Target: a density of 3.98 g/cm³ ± 0.01 g/cm³ for Al2O3 (R-3c). Runs with PBEsol in VASP vary the biaxial strain in the (0001) plane until the target is met. Runs are possible only at -0.5, 0, +0.5 and +1 %.

Starting at +1 %, the calculation returns 3.90 g/cm³.

The current result is too low. It is known that stretching a crystal usually lowers its density. This points to +0.5 %, which gives 3.92 g/cm³.

The result moves closer but still misses the target. A run further on, at 0 %, gives 3.95 g/cm³.

The linear estimate from the last two runs is about -0.50 %. We run at -0.5 %, the closest available setting, and get 3.98 g/cm³.

This meets the target of 3.98 g/cm³ within the tolerance, and the search stops.

The following table gives every run, in the order it was made.

```
strain (%)  density (g/cm³)
1                      3.90
0.5                    3.92
0                      3.95
-0.5                   3.98
```